Among 15 crystals of space group P4/mmm, one with a maximum zone-centre phonon frequency without LO shift of 185 cm⁻¹, within 20 cm⁻¹, was sought. Each candidate was calculated in turn with PBEsol in the unnamed code.

Earlier calculations had already given the mean nearest-neighbour distance for every candidate, as shown in the following table.

| candidate | mean nearest-neighbour distance (Å) |
|---|---|
| Al5RhMo2 | 2.6909 |
| TiTaW2 | 2.7527 |
| Al3Co2Ag | 2.4999 |
| Ga3Co2Ir | 2.4929 |
| In4NiPd | 2.6807 |
| Ba2FeHgS4 | 2.5146 |
| Ca2HfTiO6 | 2.1012 |
| SrTa2SnO6 | 2.1703 |
| Ti5Ni3 | 2.5793 |
| TiTaCu2 | 2.6077 |
| V3Mo | 2.5979 |
| ZnCdCu2O4 | 2.1787 |
| Y2ZnPt | 3.0017 |
| Al4Ni5Cu | 2.4577 |
| PtWMo2 | 2.7671 |

Among crystals of space group P4/mmm, a larger mean nearest-neighbour distance mostly went with a lower maximum zone-centre phonon frequency without LO shift in earlier results, and the search made use of this.

The first calculation, for TiTaCu2, gave a maximum zone-centre phonon frequency without LO shift of 222 cm⁻¹.

Being too high, this pointed to a crystal with a larger mean nearest-neighbour distance. The choice was In4NiPd, with 2.6807 Å, and it gave 187 cm⁻¹.

This crystal satisfied the target within the tolerance, and no further candidates were checked.